# Which of the films with (11-20) faces has the wanted ionisation energy?

The task is to find, among 11 films with (11-20) faces, one with an ionisation energy of 4.52 eV, within 0.05 eV. Candidates are calculated one after another with PBE+D3(BJ) in VASP. The crystal structures used here had been relaxed beforehand with PBE. For each candidate, the band gap is available from earlier calculations:

```
candidate          crystal structure   film  band gap (eV)
MgZn2O3(11-20)                  P3m1  6.5 Å            1.8
SnGeSiC(11-20)                  P3m1  7.5 Å            0.2
Ga2InBiAs2(11-20)               P3m1  8.6 Å            0.5
AlInSbP(11-20)                  P3m1  8.5 Å            0.9
AlGa2SbAs2(11-20)               P3m1  6.3 Å            0.3
ZnHgBiBr(11-20)                 P3m1  4.7 Å            1.3
ZnHgSe2(11-20)                   R3m  8.5 Å            1.0
AlBiO3(11-20)                    R3c  5.4 Å            2.4
Sr2ClF3(11-20)                   R3m  4.2 Å            5.1
CaHCl(11-20)                P6_3/mmc  7.7 Å            3.3
GaAlAs2(11-20)                   R3m  8.1 Å            1.1
```

We can use a trend from earlier results for films with (11-20) faces: those with a larger band gap mostly show a higher ionisation energy.

The first candidate is AlBiO3(11-20), and its ionisation energy comes out as 5.09 eV. The value is too high. ZnHgSe2(11-20), whose band gap is smaller at 1.0 eV, comes next and gives 5.59 eV. This goes against the rule: ZnHgSe2(11-20) is further from the target, not closer. The band gap evidently does not decide everything, and the search goes on. Since the result is above the target, the next candidate should have a smaller band gap. We choose SnGeSiC(11-20) (0.2 eV), which gives 4.54 eV. The result is within the tolerance, so this is the crystal we were looking for.